## Screening crystals of space group Pm-3n for a given density

This section searches 13 crystals of space group Pm-3n for a density of 6.4 g/cm³, with a tolerance of 0.5 g/cm³. The density of each candidate is computed in turn with the unnamed plane-wave code at the PBEsol level.

The following table gives the known mean atomic mass of every candidate.

```
candidate  mean atomic mass (u)
Cd                        112.4
Mo3Ge                      90.1
C                          12.0
Nb3Au                     118.9
I                         126.9
Mo                         96.0
Ta3Sn                     165.4
Ti                         47.9
Se                         79.0
Co                         58.9
NaCl3                      32.3
BN                         12.4
Pt                        195.1
```

For crystals of space group Pm-3n, earlier results indicate that the density is mostly higher when the mean atomic mass is higher. This rule guided the next choice.

Starting with NaCl3, the calculated density is 2.7 g/cm³.

Because the result is too low, Se is calculated next, as its mean atomic mass of 79.0 u is higher. It gives 6.7 g/cm³.

Since the result agrees with 6.4 g/cm³, this crystal is the one that was looked for.